At which pressure does the lattice parameter c of Li2TiMoO6 (P4/mmm) come to 7.60 Å, within 0.01 Å? We answer this with calculations using PBE in the unnamed plane-wave code. Calculations were possible only at 0, 5, 10 and 20 GPa.

Our first run is at 0 GPa, and it comes out at 7.74 Å. The value so far is too high. Since pressure usually shortens the lattice parameters, the next setting should lie on the side that corrects this, so we try 10 GPa, which gives 7.60 Å. The result at 10 GPa, 7.60 Å, is close enough to 7.60 Å, and the search ends after two runs.